Goal: pick, from 8 iodine-doped crystals that contain sulfur, a crystal with a change in volume per atom of 1.890 % within 0.060 %. The change in volume per atom comes from SevenNet-l3i5+D3(BJ) runs in SevenNet, one candidate at a time. The table below lists the distance to the site's neighbours of each candidate from earlier calculations.

| candidate | crystal structure | defect | mean distance to neighbours (Å) |
|---|---|---|---|
| Mo2Se3S | P3m1 | I-doped, cell of 36 atoms | 2.70 |
| Ga3InSeS3 | P3m1 | I-doped, cell of 32 atoms | 2.75 |
| Ga3InS4 | P3m1 | I-doped, cell of 32 atoms | 2.91 |
| Hf2Se3S | P3m1 | I-doped, cell of 24 atoms | 2.93 |
| Mo4Te4Se3S | P3m1 | I-doped, cell of 36 atoms | 2.73 |
| PtSn3Se2S6 | Cm | I-doped, cell of 24 atoms | 2.94 |
| Sn4Se3S5 | Pm | I-doped, cell of 24 atoms | 3.04 |
| WS2 | P6_3/mmc | I-doped, cell of 24 atoms | 2.71 |

Earlier results for iodine-doped crystals that contain sulfur show that a larger distance to the site's neighbours mostly goes with a larger change in volume per atom. This guides the choice of the next candidate. Starting with I-doped Hf2Se3S, we obtain 3.390 %. That is too high, so the next candidate has a smaller distance to the site's neighbours: I-doped Ga3InSeS3, at 2.75 Å. It gives 1.923 %. That value meets the target, which identifies this crystal and ends the search.